## A crystal with the target band gap among crystals that contain magnesium

The aim of this search is a band gap of 1.92 eV within 0.07 eV among 12 crystals that contain magnesium. The band gap of each candidate was calculated individually with LDA in CP2K 2026.2. All calculations used structures that had previously been relaxed with HSE06.

For all candidates, the mean atomic mass is known beforehand. The values are listed below.

```json
[
  {"candidate": "MgCN2", "structure": "R-3m", "mean atomic mass (u)": 16.08},
  {"candidate": "Mg2CdSeS2", "structure": "Cmc2_1", "mean atomic mass (u)": 50.69},
  {"candidate": "MgSiSbAs", "structure": "P-4", "mean atomic mass (u)": 62.27},
  {"candidate": "MgZn3C4N8", "structure": "R-3m", "mean atomic mass (u)": 23.78},
  {"candidate": "MgSiAs2", "structure": "I-42d", "mean atomic mass (u)": 50.56},
  {"candidate": "Mg6Te5Se", "structure": "C2/m", "mean atomic mass (u)": 71.90},
  {"candidate": "MgVO3", "structure": "Cmcm", "mean atomic mass (u)": 24.65},
  {"candidate": "MgZnC2N4", "structure": "P2/m", "mean atomic mass (u)": 21.22},
  {"candidate": "Mg3N2", "structure": "P6_3/mmc", "mean atomic mass (u)": 20.19},
  {"candidate": "MgAg2GeSe2S2", "structure": "Fmm2", "mean atomic mass (u)": 66.84},
  {"candidate": "Mg2ZnCdO4", "structure": "P3m1", "mean atomic mass (u)": 36.30},
  {"candidate": "MgHgTe2", "structure": "I-42d", "mean atomic mass (u)": 120.02}
]
```

Earlier results for crystals that contain magnesium show that those with a higher mean atomic mass mostly have a smaller band gap. I used this to guide the choice of the next candidate.

The first candidate is Mg2ZnCdO4, whose band gap comes out as 0.70 eV.

Because this is too low, I picked MgCN2 next, with a lower mean atomic mass (16.08 u). The calculation yields 3.82 eV.

From a linear estimate based on the last two results, the target corresponds to a mean atomic mass near 28.39 u. The closest remaining candidate is MgVO3, with 24.65 u. Its result is 0.67 eV.

The last two results, joined by a straight line, point to a mean atomic mass of about 21.25 u. Among those left, MgZnC2N4 is closest, at 21.22 u. It yields 1.95 eV.

The search therefore ends here, with this crystal as the one sought.